This section searches 9 films with (11-20) faces that contain tellurium for a maximum atomic spin moment of 3.440 μB, with a tolerance of 0.100 μB. The maximum atomic spin moment of each candidate is computed in turn with GPAW at the PBEsol level.

For each candidate, the mean nearest-neighbour distance is already known from earlier calculations and is shown in the table.

```
candidate        crystal structure   film  mean nearest-neighbour distance (Å)
CrCdTeS(11-20)                P3m1  3.8 Å                                2.529
ZnCrTe2(11-20)                R-3m  3.9 Å                                2.586
MnHgTeSe(11-20)               P3m1  4.4 Å                                2.522
MnCdTeSe(11-20)                R3m  6.5 Å                                2.556
ZnCoTe2(11-20)                 R3m  6.2 Å                                2.473
CrFeTeSe(11-20)               P3m1  5.8 Å                                2.387
MnCdTe2(11-20)               P-3m1  6.2 Å                                2.716
MnHgTe2(11-20)                 R3m  9.1 Å                                2.685
Fe2TeSe(11-20)               P-6m2  5.8 Å                                2.382
```

The choice was guided by earlier results for films with (11-20) faces that contain tellurium, in which a larger mean nearest-neighbour distance mostly comes with a larger maximum atomic spin moment. CrFeTeSe(11-20) is calculated first. Its maximum atomic spin moment is 2.688 μB. Because the result is too low, ZnCoTe2(11-20) is calculated next, as its mean nearest-neighbour distance of 2.473 Å is larger. It gives 1.595 μB. This result for ZnCoTe2(11-20) does not follow the rule of thumb, as it is further from the target. Other factors besides mean nearest-neighbour distance must matter. Since the value is too low, the next candidate should have a larger mean nearest-neighbour distance. MnHgTe2(11-20) (2.685 Å) is chosen and gives 4.162 μB. A straight line through the last two results puts the target at a mean nearest-neighbour distance of about 2.625 Å. Of the candidates left, ZnCrTe2(11-20) comes nearest, with 2.586 Å, and it gives 3.393 μB. The target is met by ZnCrTe2(11-20), with a value of 3.393 μB.